A survey of films with (11-20) faces for a prescribed surface energy

Which of 9 films with (11-20) faces has a surface energy of 0.27 J/m², to within 0.05 J/m²? To answer this, the surface energy is calculated with LDA in CP2K for one candidate at a time.

The table below lists the mean nearest-neighbour distance of each candidate, taken from earlier calculations.

| candidate | crystal structure | film | mean nearest-neighbour distance (Å) |
|---|---|---|---|
| Ga2SbP(11-20) | P3m1 | 8.1 Å | 2.39 |
| TiNiSi4(11-20) | R-3m | 7.3 Å | 2.30 |
| KScO2(11-20) | R-3m | 4.8 Å | 2.18 |
| Zn2TeSe(11-20) | P3m1 | 4.1 Å | 2.40 |
| Ga2AsP(11-20) | P3m1 | 5.9 Å | 2.34 |
| SnC(11-20) | R-3m | 7.1 Å | 1.79 |
| InAgSe2(11-20) | P3m1 | 8.6 Å | 2.54 |
| SiGe2Pb(11-20) | P3m1 | 4.2 Å | 2.40 |
| AlGaSbAs(11-20) | P3m1 | 6.2 Å | 2.47 |

For films with (11-20) faces, earlier results suggest that a larger mean nearest-neighbour distance usually accompanies a lower surface energy, and the candidates are chosen with this in mind.

1. SnC(11-20) is calculated first and gives 0.78 J/m².
2. The result lies above the target. A candidate with a larger mean nearest-neighbour distance is therefore selected, namely KScO2(11-20), at 2.18 Å, and its calculation yields 1.49 J/m².
3. With KScO2(11-20), the result moves away from the target, in contrast to what the rule of thumb suggests. Since the mean nearest-neighbour distance is clearly not decisive by itself, the search is continued. Being too high, this value points to a crystal with a larger mean nearest-neighbour distance. InAgSe2(11-20), with 2.54 Å, is calculated next and gives 0.27 J/m².

The result matches the target of 0.27 J/m², so this crystal is the one sought.